### Tuning the lattice parameter b of H3C5 (P2_1/c) by pressure

For H3C5 (P2_1/c), the question was at which pressure its lattice parameter b would equal 13.378 Å, to within 0.070 Å. Runs with r2SCAN+D3(BJ) in the unnamed plane-wave code were made to answer it. Runs were possible at 0, 2, 4 and 6 GPa and at no intermediate or further settings.

The first run, at 0 GPa, gave 14.842 Å. Because pressure usually shortens the lattice parameters, and the value obtained so far was too high, the appropriate next setting was 4 GPa. It gave 13.685 Å.

A straight line through the last two runs reached the target at about 5.1 GPa. The nearest available setting was 6 GPa, which gave 13.401 Å. The result lay within the tolerance of the target, so the search for 13.378 Å was complete after three runs.